## Searching oxygen vacancies for a chosen defect formation energy

Among 12 oxygen vacancies, we search for one whose defect formation energy equals 7.40 eV to within 0.20 eV. Each candidate is calculated in turn with r2SCAN+D4 in the unnamed plane-wave code. As a starting point, the following table gives the maximum shift of a host atom of each candidate, taken from earlier calculations.

```
candidate,crystal structure,defect,max. shift of a host atom (Å)
LaAgO2,P6_3/mmc,"O vacancy, cell of 31 atoms",0.349
K2O,antifluorite,"O vacancy, cell of 47 atoms",0.209
InCu7O4,C2/m,"O vacancy (3-fold site), cell of 23 atoms",0.531
Mg2Zn5O7,R3m,"O vacancy (site 6 of 7), cell of 41 atoms",0.184
In4AsPO10,P1,"O vacancy (site 6 of 10), cell of 31 atoms",0.385
MgZnSiO4,Imma,"O vacancy (next to 1 Mg, 1 Si and 2 Zn), cell of 27 atoms",0.271
Mg3Zn2O5,R-3m,"O vacancy (next to 6 Mg), cell of 39 atoms",0.015
Ba6NO3F2,C2/m,"O vacancy (site 1 of 2), cell of 35 atoms",0.115
AlGa3O6,R3,"O vacancy (site 1 of 2), cell of 39 atoms",0.333
MgZnO2,R-3m,"O vacancy (next to 6 Mg), cell of 31 atoms",0.016
ThSiO4,I4_1/amd,"O vacancy, cell of 35 atoms",0.189
Ba2SiO4,Pnma,"O vacancy (site 1 of 3), cell of 27 atoms",0.148
```

Earlier results for oxygen vacancies show that those with a larger maximum shift of a host atom mostly have a lower defect formation energy. This trend guides the choice among the candidates.

A first calculation on the O vacancy in ThSiO4 yields 6.40 eV. This is too low, so a crystal with a smaller maximum shift of a host atom is chosen next: the O vacancy in Ba6NO3F2, with a maximum shift of a host atom of 0.115 Å. It gives 6.49 eV. Since the value is too low, we move to a crystal with a smaller maximum shift of a host atom, namely the O vacancy in MgZnO2 at 0.016 Å. Its result is 7.46 eV. Since this result falls within the tolerance, this is the crystal that was sought, found after three runs.